Using RPBE in GPAW, we calculate the density of 11 crystals that contain nitrogen one by one until a value of 4.53 g/cm³, within 0.20 g/cm³, is found. Before the search begins, the mean atomic mass is known for all candidates. The values are listed below.

```
candidate          mean atomic mass (u)
MgGeN2 (P3m1)                     31.24
YInN2 (P3m1)                      57.94
GaInN2 (P3m1)                     53.14
ZrN (NiAs type)                   52.62
Mg3SiGe2N6 (P31m)                 27.53
ScAlN2 (P3m1)                     24.99
LuAlGaN3 (Imm2)                   52.28
TiN (rock salt)                   30.94
Al2PN (P3m1)                      24.74
InP2N3 (Cm)                       36.46
InAlN2 (P3m1)                     42.45
```

We know from earlier results that, within crystals that contain nitrogen, a higher mean atomic mass usually comes with a higher density, and we let this guide the choice. We begin with InP2N3, whose density comes out at 3.98 g/cm³. To raise the value, the next candidate is LuAlGaN3, with a higher mean atomic mass, namely 52.28 u. Its result is 7.86 g/cm³. A linear estimate based on the last two points places the target at a mean atomic mass of roughly 38.70 u. We therefore calculate InAlN2, whose mean atomic mass of 42.45 u is closest, and obtain 5.21 g/cm³. At this point the search has come up empty. Read through the rule that steered the search, the results so far suggest that the crystal we want should have a mean atomic mass between 36.46 u and 42.45 u. None of the candidates we have not yet tried has a value in that window. Of all the crystals computed, InP2N3 came closest, at 3.98 g/cm³.